Target: a Young's modulus of 273.90 GPa, within 10.00 GPa, among 12 crystals that contain zirconium. Each candidate is calculated in turn with PET-OMat-S in UPET. Values of formation energy from earlier calculations are given for each candidate in the table below.

```
candidate     structure  formation energy (eV/atom)
ZrWN2              Imm2                      -0.984
Zr2HfTaNb2N6       P3m1                      -1.384
Zr5SiN8            R-3m                      -1.333
ZrNiPt2Si4           Pm                      -0.497
Zr6C5N             C2/m                      -1.100
Zr3HfSi3Ge           Pm                      -0.866
Zr3Ti2Ge3      P6_3/mcm                      -0.807
Zr2TiMoSi8           P2                      -0.511
LuZrHf2            Pmm2                       0.045
ZrNiSi4            R-3m                      -0.395
ZrAg5             F-43m                       0.069
ZrNbW2N4           Pmm2                      -0.758
```

The choice was guided by earlier results for crystals that contain zirconium: where the formation energy is higher, the Young's modulus is mostly lower.

For Zr5SiN8, taken first, the Young's modulus is 203.05 GPa. To bring the result up, Zr2HfTaNb2N6 is calculated next, with a lower formation energy of -1.384 eV/atom. It gives 279.04 GPa. This crystal matches the target, so the search is stopped. Total: two runs.